Problem: find the thickness of a film with (001) faces for which the electron affinity of YbTe (rock salt) is 2.86 eV, within 0.01 eV. Method: calculations with HSE03, carried out in VASP. The crystal structures were relaxed beforehand with r2SCAN. Keep in mind that the crystal can be computed at 6.2, 9.3, 12.5 and 15.6 Å only.

The search begins with a run at 15.6 Å, which gives 3.05 eV. Next comes 9.3 Å, which gives 2.86 eV. It is chosen because the first run, made at the extreme setting, gave a value that was too high, so only settings on the opposite side are left to try. This meets the target of 2.86 eV within the tolerance, and the search ends.